The question here is which of 16 crystals that contain aluminium has a shear modulus of 35 GPa, within 3 GPa. The shear modulus was calculated with MACE-MPA-0 in MACE, for one candidate at a time. The following table lists the formation energy of each candidate, taken from earlier calculations.

| candidate | formation energy (eV/atom) |
|---|---|
| Al5InAs3P3 (Cm) | -0.48 |
| Al8Ni6CuAg (Cmmm) | -0.51 |
| ZrTaAl4 (Imma) | -0.37 |
| Al3Co2 (P-3m1) | -0.46 |
| BaAl2SnO6 (R3) | -2.54 |
| Al2BN3 (P3m1) | -1.07 |
| ZnAlGa3CdO8 (Cm) | -1.94 |
| Al8Cu2AgPt (C222) | -0.25 |
| AlIn5Pd3 (P3m1) | -0.41 |
| AlFe3 (Cu3Au type) | -0.18 |
| AlGaIn2Sb4 (P-42m) | -0.14 |
| Al2GaInS6 (Cm) | -0.80 |
| YAlIn2N4 (I4/mmm) | -0.51 |
| AlB2N3 (I-4m2) | -1.03 |
| AlIn3Sb2P2 (Pmm2) | -0.18 |
| Al8CuAg3 (C222) | 0.01 |

The choice is guided by earlier results for crystals that contain aluminium: those with a higher formation energy mostly have a lower shear modulus.

1. The search begins with Al8Ni6CuAg. Its shear modulus is 52 GPa.
2. The value lies above the target. A crystal with a higher formation energy is therefore next: Al8Cu2AgPt, whose formation energy is -0.25 eV/atom. It gives 33 GPa.

The value for Al8Cu2AgPt, 33 GPa, lies within the tolerance of the target, so the search stops here after two runs.